Adjusting the volume per atom of GaSb (zinc blende) by varying the share of Ga replaced by In

A search was made for the share of Ga replaced by In at which the volume per atom of GaSb (zinc blende) equals 32.85 Å³ to within 0.30 Å³, using PET-OMAD-S as implemented in UPET. Calculations are available only at 0, 25, 50, 75 and 100 %, so the search is confined to these settings.

The value obtained at 25 %, the starting point, is 30.01 Å³. Since the value falls short of the target and one run gives no indication of direction, the next calculation is placed at 0 %, yielding 28.51 Å³. From the last two runs, a linear estimate puts the target at roughly 72 %. The closest setting that can be used is 75 %, where the value is 32.99 Å³. This is close enough to the target of 32.85 Å³, and the search ended after three runs.